Here the share of Al replaced by Sn is varied until the calculated lattice parameter a of Ti2AlC (P6_3/mmc) lies within 0.002 Å of 3.071 Å. All runs use MACE-MPA-0 in MACE 0.3.16. Calculations are limited to a fixed set of settings, namely 0, 5.56, 12.5 and 25 %.

Starting at 12.5 %, the workflow obtains 3.077 Å. This is too high, and a single run does not show which way the setting should move, so a second run follows at 5.56 %. It gives 3.070 Å. The result is within the tolerance, so the workflow accepts it and stops the search.